We set out to find which strain along [0001] under uniaxial stress gives CoSn (P6/mmm) a transverse strain of −0.317 %, within 0.080 %, by calculating with PET-OMat-S in UPET 0.3.1. Any answer has to come from a short list, since runs are available at -3, -1.5, +1.5 and +3 % and nowhere in between.

We begin at −1.5 %, which yields 0.376 %. So far the value is too high. Since a crystal that is stretched in one direction usually shrinks across it, the next setting to try is +1.5 %, which gives −0.355 %. Close enough to the target of −0.317 %, that result ends the search.